**Which of the crystals of space group Fm-3m has the maximum zone-centre phonon frequency without LO shift we want**

The goal is to find, among 11 crystals of space group Fm-3m, one with a maximum zone-centre phonon frequency without LO shift of 811 cm⁻¹ to within 4 cm⁻¹. We compute the maximum zone-centre phonon frequency without LO shift candidate by candidate, using MACE-MPA-0 in MACE 0.3.16.

What we have to start with is the mean atomic mass of each one:

| candidate | mean atomic mass (u) |
|---|---|
| CaLaTi2O6 | 37 |
| ScPb2SbO6 | 68 |
| Ba2NbBiO6 | 67 |
| SrCaTi2O6 | 32 |
| TaZn2AlO6 | 43 |
| KYSn2O6 | 46 |
| SrCaZr2O6 | 41 |
| LuNbPb2O6 | 78 |
| Ba2HfRuO6 | 65 |
| W3Mo | 162 |
| NaCa2OsO6 | 39 |

Here is what guides the choice: among crystals of space group Fm-3m, a higher mean atomic mass mostly goes with a lower maximum zone-centre phonon frequency without LO shift, going by earlier results.

First up is SrCaZr2O6, at 829 cm⁻¹. The value is too high. A crystal with a higher mean atomic mass is taken next, KYSn2O6 (46 u), and gives 814 cm⁻¹. That matches 811 cm⁻¹, so the search ends here after two runs.